**Identifying a crystal with a specified ionisation energy among films with (11-20) faces**

We sought the crystal among 9 films with (11-20) faces whose ionisation energy is 5.319 eV, within 0.100 eV. The ionisation energy was calculated for one candidate at a time with LDA in VASP. All structures were first relaxed with HSE06, a method other than the one used here. The band gap of each candidate is known from earlier calculations and is listed below.

| candidate | crystal structure | film | band gap (eV) |
|---|---|---|---|
| GaBiTeO6(11-20) | P312 | 10.4 Å | 2.202 |
| CaCu2S2(11-20) | P-3m1 | 3.8 Å | 1.269 |
| SrTa2O6(11-20) | P-31m | 10.6 Å | 4.168 |
| SrMg2As2(11-20) | P-3m1 | 13.2 Å | 1.127 |
| ZnSiO3(11-20) | R-3 | 4.8 Å | 2.743 |
| ZnAl4As4Se(11-20) | R3m | 8.0 Å | 1.257 |
| CdCN2(11-20) | R-3m | 15.9 Å | 2.095 |
| BaAgP(11-20) | P6_3/mmc | 11.1 Å | 0.157 |
| ScInSe2(11-20) | R3m | 9.6 Å | 0.806 |

The search is guided by a trend seen in earlier results for films with (11-20) faces. In these, a larger band gap is mostly accompanied by a higher ionisation energy. BaAgP(11-20) was calculated first and gave an ionisation energy of 3.696 eV. The last result fell short of the target. We therefore moved to a larger band gap and calculated CaCu2S2(11-20) (1.269 eV), obtaining 4.323 eV. From the last two results, a linear estimate puts the target at a band gap of roughly 3.035 eV. Among those left, ZnSiO3(11-20) is nearest with 2.743 eV. It yielded 7.201 eV. Drawing a straight line through the last two results gives a band gap of about 1.779 eV for the target. We chose CdCN2(11-20), at 2.095 eV, and obtained 5.264 eV. It is therefore the crystal that was looked for. The search required four runs.